Locating a given elastic constant C12 among crystals of space group P-6m2 that contain carbon

This entry documents a search among 13 crystals of space group P-6m2 that contain carbon for an elastic constant C12 of 192 GPa (tolerance 8 GPa), evaluating candidates individually with SevenNet-0 in SevenNet. Values of formation energy from earlier calculations are available for all candidates and are shown here.

| candidate | formation energy (eV/atom) |
|---|---|
| TaW2C3 | -0.12 |
| Zr4AlInC2 | -0.71 |
| ZrWC2 | -0.17 |
| Mn4AlGaC2 | -0.18 |
| Nb2CO | -0.88 |
| TaVCN | -0.69 |
| W2MoC3 | -0.09 |
| TaWCN | -0.34 |
| W3Mo2C5 | -0.09 |
| RbHgCO3F | -1.48 |
| TiW2CN2 | -0.54 |
| HfNbMoC | -0.27 |
| Ti2TaSiC2 | -0.83 |

In earlier results for crystals of space group P-6m2 that contain carbon, the elastic constant C12 was mostly higher when the formation energy was higher. This tendency is used to select among the candidates.

The first calculation, for Zr4AlInC2, yields 85 GPa.

Too low, so the search moves to a higher formation energy. Mn4AlGaC2, with -0.18 eV/atom, gives 196 GPa.

This crystal is the one that was sought, and the search ends here.